This entry searches 12 films with (100) faces for an ionisation energy of 5.29 eV, allowing a deviation of 0.08 eV. Each candidate is calculated separately with LDA in VASP. These calculations start from structures that had been relaxed with PBEsol.

Previous calculations have established the band gap of all candidates. The values are collected in the table that follows.

| candidate | crystal structure | film | band gap (eV) |
|---|---|---|---|
| AlGaO3(100) | C2/m | 11.7 Å | 3.079 |
| Ga3AsP2(100) | I-4m2 | 7.8 Å | 0.943 |
| AlNO4(100) | P2_1 | 3.9 Å | 5.039 |
| AlIn2P3(100) | I-4m2 | 6.1 Å | 0.416 |
| CuAgS(100) | Cmcm | 7.8 Å | 1.451 |
| Y2TeO2(100) | I4/mmm | 7.8 Å | 0.828 |
| Si2GeC(100) | Pmn2_1 | 9.7 Å | 0.317 |
| Al3As2P(100) | I-4m2 | 7.9 Å | 1.078 |
| MgGeO3(100) | Pnma | 10.3 Å | 2.065 |
| Al2AsP(100) | Pmn2_1 | 3.9 Å | 1.994 |
| Al4GaAs5(100) | Imm2 | 8.0 Å | 1.065 |
| IrWO4(100) | P-42_1m | 9.2 Å | 0.220 |

The selection is guided by a trend found earlier for films with (100) faces: those with a larger band gap tend to have a higher ionisation energy. The first candidate is Al2AsP(100), for which the ionisation energy comes out as 6.01 eV. The value lies above the target. The search therefore turns to Al3As2P(100), whose band gap of 1.078 eV is smaller, and obtains 5.64 eV. Being too high, this result points to a crystal with a smaller band gap. The choice falls on Y2TeO2(100) (0.828 eV), which yields 3.16 eV. Being too low, this result points to a crystal with a larger band gap. The choice falls on Al4GaAs5(100) (1.065 eV), which yields 5.48 eV. This is too high, so a crystal with a smaller band gap is taken next: Ga3AsP2(100), whose band gap is 0.943 eV. It gives 5.33 eV. This crystal therefore meets the requirement, and the search ends.